At which biaxial strain in the (0001) plane does the band gap of W3MoSe8 (P-6m2) reach 1.03 eV, within 0.01 eV? Calculations with GFN1-xTB in tblite 0.8.0 answer this. No settings other than -1, -0.5, 0, +0.5 and +1 % are available for runs.

First run at 0 %: 1.10 eV. This is too high, and one run does not show which way to go. A second run at -1 % gives 1.12 eV. That step went the wrong way. Reversing to +0.5 % gives 1.03 eV. The result is within the tolerance, and the search stops.